The question considered here is at which biaxial strain in the (100) plane the volume per atom of KLiSnN2 (P-4m2) reaches 16.92 Å³, to within 0.03 Å³. It is answered by calculations with PBEsol in VASP. The available settings are restricted to -1, -0.5, 0, +0.5 and +1 %, and no intermediate values can be computed.

Starting at 0 %, one obtains 17.00 Å³. The value obtained so far is too high. Since stretching a crystal usually gives it more volume, the next run is made at -0.5 %, which gives 16.87 Å³. Between the adjacent settings -0.5 % and 0 % the result passes the target of 16.92 Å³, yet neither falls within the tolerance. Interpolating linearly gives about -0.31 % as the point where the target would be reached. Of the two, -0.5 % comes closest, at 16.87 Å³.